The question is which biaxial strain in the (001) plane gives BaZrO3 (cubic perovskite) an in-plane stress of -10.589 GPa, with a tolerance of 0.900 GPa. RPBE calculations in Quantum ESPRESSO settle it. The available settings are -3, -1.5, +1.5 and +3 %. No other setting can be run.

At -1.5 %, the first calculation gives -4.864 GPa. It is known that more stretching needs more tensile stress. Because the current value is too high, the next run used -3 % and obtained -10.599 GPa. That result is within the tolerance, and the search stops after two runs.